Finding the pressure at which Ca3Ga (Fm-3m) reaches the wanted lattice parameter a

At which pressure does the lattice parameter a of Ca3Ga (Fm-3m) come to 7.43 Å, within 0.02 Å? We answer this with PBEsol calculations in Quantum ESPRESSO. The available settings are limited to 0, 2, 4 and 6 GPa.

The first result, at 6 GPa, is 7.32 Å. The value so far is too low. Since pressure usually shortens the lattice parameters, the next run used 2 GPa, which gave 7.58 Å. By a straight line through the last two points, the target lies near 4.3 GPa. At 4 GPa, the closest available, the result is 7.44 Å. This is close enough to the target, and the search ends after three runs.